The question is which shear strain between [110] and [001] brings the mean nearest-neighbour distance of TaNbCo6 (P4/mmm) to 2.5328 Å, within 0.0020 Å. Calculations with PBE in VASP answer it. The available settings are 0, +1.8, +3.6 and +5.4 %. No others can be run.

First setting: +1.8 %. Result: 2.5505 Å. The result lies above the target. With one point, the trend is unknown. The next run, at +5.4 %, gives 2.5176 Å. Fitting a straight line to the last two points puts the target at about +3.7 %. The run at +3.6 %, the nearest option, gives 2.5340 Å. This matches the target within the tolerance. The search ends here.

Below is the full list of runs, from first to last.

```
strain (%)  mean nearest-neighbour distance (Å)
1.8                                      2.5505
5.4                                      2.5176
3.6                                      2.5340
```